# Choosing from crystals that contain zinc by degree of spin polarisation near the Fermi level

Which of 8 crystals that contain zinc has a degree of spin polarisation near the Fermi level of 9 %, within 1 %? I calculated the degree of spin polarisation near the Fermi level for one candidate at a time, using WC in FLEUR MaX-R8.1. The structures used here were relaxed beforehand with PBE.

The table gives the known mean atomic mass of each candidate.

```json
[
  {"candidate": "MnZnNi2", "structure": "Pmmm", "mean atomic mass (u)": 59.43},
  {"candidate": "ZnFe6Ge", "structure": "P2/m", "mean atomic mass (u)": 59.13},
  {"candidate": "ZnFe6Sn", "structure": "P2/m", "mean atomic mass (u)": 64.89},
  {"candidate": "MnZn", "structure": "CsCl type", "mean atomic mass (u)": 60.16},
  {"candidate": "ZnFe6Si", "structure": "P2/m", "mean atomic mass (u)": 53.57},
  {"candidate": "Zn2RhRu", "structure": "Heusler", "mean atomic mass (u)": 83.69},
  {"candidate": "ZnGaFe6", "structure": "P2/m", "mean atomic mass (u)": 58.77},
  {"candidate": "Ba2ZnOsO6", "structure": "Fm-3m", "mean atomic mass (u)": 62.63}
]
```

Among crystals that contain zinc, a higher mean atomic mass has mostly gone with a higher degree of spin polarisation near the Fermi level in earlier results. That guided the choice here.

1. Ba2ZnOsO6 comes first. The calculation gives 88 %.
2. Above the target. ZnFe6Si has a lower mean atomic mass, 53.57 u, and gives 1 %.
3. That is too low, so the next candidate has a higher mean atomic mass: ZnGaFe6, at 58.77 u. It gives 9 %.

This is the crystal I was looking for, so the search ends here.